Here the candidates are 14 crystals that contain silicon, and the target is a maximum zone-centre phonon frequency without LO shift of 508 cm⁻¹ within 20 cm⁻¹. We compute it with PBEsol in the unnamed plane-wave code for one crystal at a time.

The table below lists the bulk modulus for each candidate, taken from earlier calculations.

| candidate | structure | bulk modulus (GPa) |
|---|---|---|
| SiGeSn2O8 | P2/m | 225 |
| ZrNi6Si4 | P-6m2 | 206 |
| MoSiGe | I4mm | 198 |
| W2MoSi6 | C2/m | 228 |
| VWSi4 | Cmmm | 209 |
| Zr2AlSi2 | Immm | 141 |
| Zr2Ti2SiGe | P4mm | 122 |
| PtIrSi2 | Pmc2_1 | 218 |
| NiRuSi2 | Pmn2_1 | 213 |
| SiGe5N8 | R-3m | 244 |
| TiPtRuSi2 | I-4m2 | 200 |
| PdPtSi | half-Heusler | 207 |
| TaW2Si6 | Fmmm | 218 |
| V5Si | Cmmm | 203 |

Among crystals that contain silicon, a higher bulk modulus has so far mostly gone with a higher maximum zone-centre phonon frequency without LO shift. This guides the choice of the next candidate. For PdPtSi, the first crystal we calculate, the maximum zone-centre phonon frequency without LO shift is 331 cm⁻¹. With the value too low, the next choice is SiGe5N8, which has a higher bulk modulus of 244 GPa and gives 849 cm⁻¹. That is too high, so the next candidate has a lower bulk modulus: VWSi4, with 209 GPa. It gives 434 cm⁻¹. A linear estimate from the last two points suggests a bulk modulus near 215 GPa. The closest remaining candidate is NiRuSi2, at 213 GPa, which gives 514 cm⁻¹. The search ends here, since this is the crystal we wanted.